Dependence of the basal-plane Drude plasma energy of Ag (P6_3/mmc) on the pressure

The question here is which pressure gives Ag (P6_3/mmc) a basal-plane Drude plasma energy of 9.141 eV, within 0.010 eV. It is answered by a series of r2SCAN calculations in the unnamed code. Calculations are available only at the settings 0, 2.5, 5 and 7.5 GPa.

The search begins at 7.5 GPa, where the result is 9.287 eV. First run: extreme setting, value too high. Only the settings on one side remain, so 2.5 GPa comes next. Result: 9.171 eV.

The last run came closer but fell short, so the setting is moved further, to 0 GPa. This gives 9.104 eV. The search ends without a suitable setting. The target of 9.141 eV falls between the results for the neighbouring settings 0 GPa and 2.5 GPa, yet both lie outside the tolerance. The nearest result is that of 2.5 GPa, at 9.171 eV, and linear interpolation places the target at about 1.4 GPa.